The density of MgGeN2 (Pna2_1) is to reach 4.350 g/cm³ within 0.009 g/cm³. The biaxial strain in the (100) plane needed is found by calculations with PET-MAD-S 1.6 in UPET. Calculations can be run at 0, +1, +2 and +3 % and at no other settings.

Starting at 0 %, the result is 4.411 g/cm³. The result is too high, and stretching a crystal usually lowers its density. The search therefore continues with +1 %, giving 4.351 g/cm³. That matches 4.350 g/cm³ within tolerance, and the search stops here, after two runs.